I looked for the strain along [100] under uniaxial stress at which La2ZrTiO7 (Cmc2_1) has a uniaxial stress of -1.6 GPa, within 0.3 GPa. The runs used PBEsol in VASP 6.6.1. Keep in mind that the settings are limited to -2, -1, +1 and +2 %.

The first run, at +2 %, gave 3.8 GPa.

The value so far is too high. We know that more stretching needs more tensile stress. So I tried -1 % next. It gives -1.6 GPa.

This lies within the tolerance of the target. The search took two runs.